## A target elastic constant C33 sought across crystals that contain cadmium

Calculations with LDA in SIESTA are used to find, among 12 crystals that contain cadmium, one whose elastic constant C33 equals 63 GPa within 3 GPa. One candidate is calculated at a time. Values of volume per atom from earlier calculations are available for all candidates and are shown here.

```
candidate   structure  volume per atom (Å³)
Cd2Sn2Se3S        R3m                  23.5
AlCd2AgSe4      I-42m                  25.6
HgCdTe2        P4/mmm                  26.7
ZnCdHgS3         P3m1                  22.1
AlCd2AgS4       I-42m                  22.1
Cd3SeS2         P-3m1                  20.0
Mg2ZnCdO4        R-3m                  10.0
Cd2TeSe         P-4m2                  30.2
ZnCdHgSe3        P3m1                  25.4
MgCdHgS3         P3m1                  23.7
MgCdSe2         I-42d                  26.2
CdHgSeS          P3m1                  26.2
```

In earlier results for crystals that contain cadmium, the elastic constant C33 was mostly lower when the volume per atom was larger. This tendency is used to select among the candidates.

The search starts with Cd3SeS2, which gives 128 GPa.

As the result exceeds the target, the next candidate should have a larger volume per atom. MgCdHgS3, with 23.7 Å³, yields 95 GPa.

The straight line through the two most recent results reaches the target at a volume per atom of about 27.3 Å³. HgCdTe2, whose volume per atom of 26.7 Å³ is nearest, yields 135 GPa.

Contrary to the tendency assumed, HgCdTe2 gives a result further from the target. Other factors besides the volume per atom evidently play a part. As the result exceeds the target, the next candidate should have a larger volume per atom. Cd2TeSe, with 30.2 Å³, yields 65 GPa.

This crystal is the one that was sought, and the search ends here.